## Exercise: a search through crystals that contain tin for a chosen volume per atom

The task is to find, among 10 crystals that contain tin, a crystal whose volume per atom is 29.5 Å³ within 1.0 Å³. We use PBE in GPAW 26.7.0 and calculate one candidate after the other.

We already know the mean atomic mass of all candidates. They are listed below.

| candidate | structure | mean atomic mass (u) |
|---|---|---|
| Ge7Sn | Amm2 | 78.4 |
| YGeSn | Cmcm | 93.4 |
| GeSn2Pb3 | P3m1 | 155.3 |
| HfTiSnN3 | P3m1 | 64.5 |
| Ge3SnTe4 | Cmmm | 105.9 |
| SiSnC4 | P3m1 | 32.5 |
| CsSn2Br5 | I4/mcm | 96.2 |
| GeSnSe4 | I-4 | 84.5 |
| Cu2AgAu3Sn2 | Pm | 132.9 |
| Zn2SnO4 | spinel | 44.8 |

Among crystals that contain tin, earlier results show the volume per atom mostly rising with the mean atomic mass: a higher mean atomic mass usually means a larger volume per atom. This guides the search.

Our first run is for Zn2SnO4, which gives 11.9 Å³. That is too low, so the next candidate should have a higher mean atomic mass: CsSn2Br5, with 96.2 u. It gives 37.4 Å³. A linear estimate gives a mean atomic mass of about 80.3 u for the target. The nearest remaining candidate is Ge7Sn (78.4 u), which gives 25.5 Å³. The last two results, joined by a straight line, point to a mean atomic mass of about 84.4 u. Among those left, GeSnSe4 is closest at 84.5 u. It gives 31.9 Å³. The search ends here without a hit. The rule that guided it, combined with what we computed, points to a mean atomic mass somewhere from 78.4 u to 84.5 u. There is no untried candidate in that interval, so we stop. For the record, the closest result was the one for GeSnSe4, at 31.9 Å³.